Among 10 point defects in crystals that contain yttrium, the target is a defect formation energy of 8.888 eV to within 0.300 eV. Calculations use PBE in the unnamed plane-wave code and treat one candidate at a time.

For each candidate, the maximum shift of a host atom is known from earlier calculations:

```
candidate  crystal structure                                              defect  max. shift of a host atom (Å)
YAlGa4N6                  Cm                   Al interstitial, cell of 37 atoms                            0.4
YAlO3                    R32  O vacancy (next to 2 Al and 2 Y), cell of 39 atoms                            0.1
GdYSb2                  R-3m                  Gd-on-Y antisite, cell of 28 atoms                            0.0
YGaIn2O6                  R3          In vacancy (site 1 of 2), cell of 39 atoms                            0.4
YSc2Al3N6                 Cm          Al vacancy (6-fold site), cell of 23 atoms                            0.7
LaY                      R3m                    C interstitial, cell of 25 atoms                            0.1
Y2AlSi2                 Immm                        Al vacancy, cell of 34 atoms                            0.1
Y4Bi3Sb                Pm-3m                 Sb-on-Bi antisite, cell of 32 atoms                            0.0
LaYGeO5                   Pc          Ge vacancy (site 1 of 2), cell of 31 atoms                            1.0
YSc4N5                  C2/m  N vacancy (next to 4 Sc and 2 Y), cell of 49 atoms                            0.1
```

For point defects in crystals that contain yttrium, earlier results indicate that the defect formation energy is mostly higher where the maximum shift of a host atom is larger. The choice of candidates follows this trend.

Candidate 1, the Al interstitial in YAlGa4N6, yields 6.088 eV. Too low. Next is the Al vacancy in YSc2Al3N6, whose maximum shift of a host atom is larger at 0.7 Å. Result: 5.242 eV. For the Al vacancy in YSc2Al3N6, the rule of thumb fails: the result moved away from the target. The maximum shift of a host atom alone does not settle the matter, so the search goes on. Since the value is below the target, the next candidate has a larger maximum shift of a host atom: the Ge vacancy in LaYGeO5 at 1.0 Å, giving 8.756 eV. This is the crystal the search was looking for.